# Matching a required formation energy within a set of crystals of space group Pm

Candidates: 11 crystals of space group Pm. Wanted: a formation energy of -0.46 eV/atom, allowing 0.03 eV/atom. Each is calculated in turn with r2SCAN in VASP.

Table of volumes per atom for the candidates, taken from earlier calculations:

```
candidate     volume per atom (Å³)
PdPt3Si3Ge                    15.4
NiPt3Si3Ge                    14.7
TaNb3P2N2                     13.5
AlGaTl4Sb6                    34.5
HfNi2PtSi4                    14.4
Pd3PtGe4                      16.2
In3Ag3PbSb                    24.6
Bi4SeS3I4                     33.4
Al7CoNi4Pt2                   12.5
SiSn5N8                       15.3
InGeSnSb3Te8                  31.8
```

For crystals of space group Pm, a larger volume per atom has mostly gone with a higher formation energy in earlier results. This guides the choice here.

The first crystal calculated is InGeSnSb3Te8, giving -0.06 eV/atom. The value is too high, so the next pick has a smaller volume per atom. In3Ag3PbSb, with 24.6 Å³, gives 0.03 eV/atom. The result for In3Ag3PbSb runs counter to the rule and away from the target, which shows the volume per atom is not all that matters. The search goes on. Since the last result is too high, tried Al7CoNi4Pt2 (a smaller volume per atom, 12.5 Å³) and got -0.76 eV/atom. Linear estimate from the last two results: target near a volume per atom of 17.1 Å³. Closest remaining candidate is Pd3PtGe4 (16.2 Å³). Result: -0.45 eV/atom. This is the crystal sought (target -0.46 eV/atom). Search stopped after four runs.